**Finding the strain along [1-100] under uniaxial stress that gives Ga2TeSe (P-3m1) the wanted uniaxial stress**

We looked for the strain along [1-100] under uniaxial stress at which the uniaxial stress of Ga2TeSe (P-3m1) comes to -0.49 GPa, give or take 0.10 GPa. All runs were done with PBE+D3(BJ) in GPAW 26.7.0. We only have calculations at -1.5, -0.75, +0.75 and +1.5 %, so those are the settings to choose from.

At +1.5 %, the first result is 1.08 GPa. The value so far is too high. Since more stretching needs more tensile stress, the next setting to try is -0.75 %, which gives -0.56 GPa. It is within the tolerance, so the search is done after two runs.